**Choosing the strain along [1-100] under uniaxial stress at which Ni4Bi3Sb (P-6m2) attains a required transverse strain**

This section looks for the strain along [1-100] under uniaxial stress at which the transverse strain of Ni4Bi3Sb (P-6m2) comes to −0.48 % (to within 0.09 %). The calculations use PET-MAD-S 1.6 in UPET 0.3.1. Calculations can be run only at the following settings: -3, -1.5, +1.5 and +3 %.

The first run, at +3 %, gives −0.91 %. So far the result is too low. Given that a crystal that is stretched in one direction usually shrinks across it, the setting on the side indicated is −1.5 %, and it yields 0.47 %. A straight line through the last two runs reaches the target at about +1.6 %. The nearest available setting is +1.5 %, which gives −0.47 %. The value lies inside the tolerance, so the search finishes with three runs.